### Formation energy as a selection criterion for crystals that contain niobium

Which of 14 crystals that contain niobium has a formation energy of −0.79 eV/atom, within 0.10 eV/atom? The formation energy is calculated with AM05 in SIESTA, one candidate at a time. Values of mean nearest-neighbour distance, known from earlier calculations, are as follows for each candidate.

| candidate | mean nearest-neighbour distance (Å) |
|---|---|
| Nb2W3C2N3 (Pm) | 2.1839 |
| NbTe (NiAs type) | 2.7774 |
| Ta2NbWGe8 (Pmmm) | 2.7338 |
| Ta2NbV2CrC4 (Pm) | 2.0564 |
| Ti2TaNbSi2Ge2 (Pmm2) | 2.6791 |
| HfTiNbN3 (P3m1) | 2.1668 |
| NbAlRu2 (Heusler) | 2.6529 |
| HfNb2GeO8 (Cm) | 1.9430 |
| TiTa2NbV2C4 (Pm) | 2.1090 |
| Rb2KNb3O9 (P3m1) | 2.0782 |
| Nb2S5 (Pmmn) | 2.2555 |
| BaNbO3 (cubic perovskite) | 2.2125 |
| Ba2NbAlO6 (Fm-3m) | 2.1445 |
| TiNb5W2C4 (Pm) | 2.1375 |

Among crystals that contain niobium, earlier results show a common trend: the larger the mean nearest-neighbour distance, the higher the formation energy, in most cases. This trend directs the search.

First, Ti2TaNbSi2Ge2 is calculated, with a formation energy of −0.43 eV/atom. Since the value exceeds the target, we turn to a crystal with a smaller mean nearest-neighbour distance, Nb2S5 (2.2555 Å). Its result is −0.73 eV/atom. The search ends here after two runs: this crystal meets the target.